**Strain along [110] under uniaxial stress and the volume per atom of PdBi2 (I4/mmm)**

We seek the strain along [110] under uniaxial stress at which PdBi2 (I4/mmm) has a volume per atom of 25.266 Å³, within 0.007 Å³. The answer comes from optB88-vdW calculations in VASP. We can compute results at -3.6, -2.4, -1.2 and 0 %, and at no other setting.

The search begins at 0 %, with a result of 25.326 Å³. The value so far is too high. It is known that stretching a crystal usually gives it more volume. The next run therefore used −1.2 % and gave 25.264 Å³. The target of 25.266 Å³ is reached at −1.2 %, with 25.264 Å³. The runs suggest, by interpolation, that 25.266 Å³ is reached exactly at about −1.16 %.